## Finding the pressure that gives Sr2TiSnO6 (P4/mmm) the mean nearest-neighbour distance we want

We run VASP with PBEsol on Sr2TiSnO6 (P4/mmm) and change the pressure until the mean nearest-neighbour distance lands on 2.1117 Å, within 0.0010 Å. We can only run calculations at 0, 2, 4 and 8 GPa, so those are the settings we have to work with.

The first run, at 0 GPa, gives 2.1231 Å. Right now we are too high. Here the physics helps: pressure usually brings the atoms closer together. That points us to 4 GPa, which gives 2.1082 Å. The target falls between what we get at 0 GPa and at 4 GPa. We try 2 GPa, in between, and it gives 2.1155 Å. We end up stuck between 2 GPa and 4 GPa. They are neighbours, and 2.1117 Å lies between their results, yet neither is within the tolerance. 4 GPa comes closest with 2.1082 Å. A straight line between the two puts the target at roughly 3.0 GPa.